The task for KLiH2O2 (Pm) is to find the biaxial strain in the (100) plane that brings its mean nearest-neighbour distance to 1.3961 Å, within 0.0006 Å, using SevenNet-l3i5 calculations in SevenNet. Available settings for the runs: -3, -2, -1 and 0 %, and no others.

Starting point -1 % yields 1.4044 Å. Result too high at this point. It is known that stretching a crystal usually moves its atoms apart. Following that, -3 % was tried and gave 1.3958 Å. This meets the tolerance. Search finished.